Goal: a minimum direct gap of 2.47 eV for AlInO3 (C2/m), within 0.01 eV, by varying the strain along [001] under uniaxial stress. All runs use WC in SIESTA. Geometries were relaxed with PBEsol in a preceding step. Each run must use one of the following settings: 0, +1.5, +3 and +4.5 %.

A first run at +1.5 % yields 2.45 eV.
To find the direction from a result that is too low, a second run is made at 0 %, giving 2.47 eV.
This is within the tolerance, so the search ends.